I wanted the strain along [0001] under uniaxial stress at which WMoN2 (P6_3/mmc) has a mean nearest-neighbour distance of 2.1580 Å, to within 0.0008 Å. To find it, I ran PBEsol in GPAW 26.7.0. Runs are possible at -1.5, -0.75, 0, +0.75 and +1.5 % and at no other settings.

Starting at +0.75 %, I get 2.1621 Å.

The result so far is too high. Since stretching a crystal usually moves its atoms apart, I moved to 0 %, which gives 2.1579 Å.

The target of 2.1580 Å is met within the tolerance, and the search stops.

For exactly 2.1580 Å, interpolation between the runs gives about +0.018 %.